For ZnCu (CsCl type), the pressure giving a volume per atom of 12.2 Å³ within 0.1 Å³ is located by calculations with r2SCAN in the unnamed code. Calculations are available only at the following settings: 0, 4, 8 and 12 GPa.

A first calculation at 0 GPa gives 12.4 Å³. It is known that pressure lowers the volume per atom. As the value was too high, the search moved to 8 GPa, and the result was 11.8 Å³.

From a straight line through the two latest runs, the target lies at about 2.7 GPa. The nearest setting available is 4 GPa. It gives 12.1 Å³. This lies within the tolerance of the target value, and the search ends here.